**Crystals that contain gallium with a chosen density**

Which of these 11 crystals that contain gallium has a density of 4.63 g/cm³, within 0.20 g/cm³? The density is calculated with PBEsol in the unnamed plane-wave code, one candidate at a time. Each candidate's mean atomic mass is already available, as listed here.

| candidate | structure | mean atomic mass (u) |
|---|---|---|
| V2GaC | R-3m | 46 |
| Ga4Sn3Pb | I-42m | 105 |
| Ga4SbAs4N | R3m | 71 |
| Ga5SbAsP3 | R3m | 64 |
| VGaC2 | P3m1 | 36 |
| Hf2NbGaO8 | I-4 | 54 |
| ScAl2Ga3N6 | P3m1 | 33 |
| Sc3Ga2InN6 | C2/m | 39 |
| Al3GaPt2 | Pn-3m | 90 |
| AlGa2C2 | I4/mmm | 38 |
| Ga3Pt | Pm-3n | 101 |

The choice here is guided by earlier results for crystals that contain gallium, where a higher mean atomic mass has mostly come with a higher density.

A first calculation for Hf2NbGaO8 yields a density of 8.44 g/cm³.

Too high. Moving to a lower mean atomic mass, the next choice is ScAl2Ga3N6 (33 u), which yields 4.71 g/cm³.

So this is the crystal in question, and the search stops after two runs.